The target was a mean nearest-neighbour distance of 1.58 Å, within 0.02 Å, among 13 crystals that contain oxygen. Calculations used PBE in VASP 6.6.1, one candidate at a time. Each candidate's mean atomic mass was available in advance and is tabulated here.

\begin{tabular}{lrr}
\hline
candidate & structure & mean atomic mass (u) \\
\hline
TiVO4 & Pmc2\_1 & 27 \\
MgZn2O3 & C222 & 34 \\
Na2GaCoO4 & P-3m1 & 30 \\
NbWO4 & Pmn2\_1 & 57 \\
NaIO4 & I4\_1/a & 36 \\
YSc3O6 & R3 & 32 \\
Li2TaSbO6 & P4/m & 41 \\
LaNbSi2O8 & I-4m2 & 35 \\
ScAl2InO6 & P-3m1 & 31 \\
La2InBiO6 & P-6m2 & 70 \\
AlPO4 & P3\_221 & 20 \\
ZrSiO4 & Imm2 & 31 \\
KLiSO4 & P6\_3 & 20 \\
\hline
\end{tabular}

Earlier results for crystals that contain oxygen showed that those with a higher mean atomic mass mostly had a larger mean nearest-neighbour distance. This trend guided the choice of candidates. For TiVO4, the first candidate, the result was 1.83 Å. Since the value exceeded the target, AlPO4 was chosen for its lower mean atomic mass of 20 u. Its result was 1.57 Å. This was the crystal sought, and the search for 1.58 Å ended after two runs.